Here the search runs over crystals, not settings: 9 crystals of space group P3m1, each calculated in turn with r2SCAN+D3(BJ) in VASP, until one has an elastic constant C33 of 36.25 GPa within 0.60 GPa.

We start from the formation energy values of the candidates, which come from earlier calculations:

```
candidate  formation energy (eV/atom)
HfSnS4                        -1.2362
In4TeSeS2                     -0.6189
GeSeS                         -0.2395
Al4TeSeS2                     -0.7746
AlSnPS                        -0.4774
TiSeS                         -1.4463
Mg2AsCl                       -1.2325
Ga4TeSeS2                     -0.6295
AlSiPS                        -0.6172
```

Earlier results for crystals of space group P3m1 show that those with a higher formation energy mostly have a lower elastic constant C33. We use this to guide the choice.

First comes In4TeSeS2: 29.06 GPa.

Too low. We pick a crystal with a lower formation energy, Al4TeSeS2 (-0.7746 eV/atom), and get 31.89 GPa.

That is too low, so the next crystal should have a lower formation energy: Mg2AsCl, with -1.2325 eV/atom. It gives 99.43 GPa.

After three runs, we stop. The results and the search rule point to a formation energy between -1.2325 eV/atom and -0.7746 eV/atom for the wanted crystal. No candidate left untried has a value there. The nearest we found was 31.89 GPa, for Al4TeSeS2.